For Ru (hcp), we look for the biaxial strain in the (11-20) plane at which the maximum zone-centre phonon frequency without LO shift comes to 299.70 cm⁻¹, allowing a deviation of 2.00 cm⁻¹. Each run uses EAM in LAMMPS 22 Jul 2025. Calculations are available only at the following settings: -3.6, -2.4, -1.2 and 0 %.

We begin at 0 % and obtain 317.85 cm⁻¹.

Our first choice was an extreme setting, and it produced a value that is too high. Only one side of the range is left to search. Running -1.2 % gives 300.90 cm⁻¹. With this result inside the tolerance, the search ends after two runs.